The goal here is to find, among 10 crystals of space group Pm-3m, a crystal with a density of 7.076 g/cm³, within 0.300 g/cm³. Each candidate is calculated separately with PBE in the unnamed plane-wave code. Before the search begins, the mean atomic mass is known for every candidate. The table lists these values.

```
candidate  mean atomic mass (u)
Ti2Pt3                      136
ZrS4                         44
Zr3SiO                       64
S                            32
Mg2B3                        16
Cs2Ge3                       97
Hf3B2                       111
Li3Ta2Sb3                    94
Sn4S                        101
Ge3P4                        49
```

For crystals of space group Pm-3m, a higher mean atomic mass has mostly gone together with a higher density in earlier results, and this helps us decide which candidate to try.

The search starts with Mg2B3, which gives 1.702 g/cm³.

The value lies below the target. We therefore choose a crystal with a higher mean atomic mass, namely Li3Ta2Sb3 (94 u), which gives 7.109 g/cm³.

That is close enough to 7.076 g/cm³, and the search among the crystals is complete.